### Search among films that contain indium for a target electron affinity

Calculations with r2SCAN+rVV10 in the unnamed code were made, one candidate at a time, to find which of 10 films that contain indium had an electron affinity of 3.98 eV within 0.06 eV. Relaxation of the structures had been done with r2SCAN, ahead of the calculations listed here.

The candidates, with their band gap from earlier calculations, were as follows.

| candidate | crystal structure | film | band gap (eV) |
|---|---|---|---|
| GaInAg2Se4(100) | I-4 | 15.0 Å | 0.65 |
| CrIn2TeO8(010) | Cmmm | 6.9 Å | 0.38 |
| Ga2In3As5(11-20) | R3m | 8.4 Å | 1.29 |
| Al2GaIn2As5(11-20) | R3m | 8.3 Å | 1.45 |
| AlInP2(11-20) | R3m | 9.9 Å | 1.36 |
| GaIn3P4(010) | Cm | 4.1 Å | 2.10 |
| In3P2N(11-20) | P3m1 | 7.9 Å | 0.93 |
| AlGa2InSb4(11-20) | R3m | 4.4 Å | 1.36 |
| In5Sb2AsP2(11-20) | R3m | 8.7 Å | 1.16 |
| Al2In3As5(11-20) | R3m | 8.4 Å | 1.47 |

The candidates were ordered using earlier results for films that contain indium: in those, a larger band gap mostly meant a smaller electron affinity.

For AlGa2InSb4(11-20), the first candidate, the electron affinity came out as 3.77 eV.

The value was below the target. A smaller band gap was needed, and Ga2In3As5(11-20), at 1.29 eV, gave 3.91 eV.

This was too low, so a crystal with a smaller band gap came next: In3P2N(11-20), whose band gap was 0.93 eV. It gave 4.49 eV.

Drawing a straight line through the last two results gave a band gap of about 1.25 eV. In5Sb2AsP2(11-20), at 1.16 eV, was closest among those left and gave 3.93 eV.

This one fell within the tolerance and was taken as the result of the search for 3.98 eV.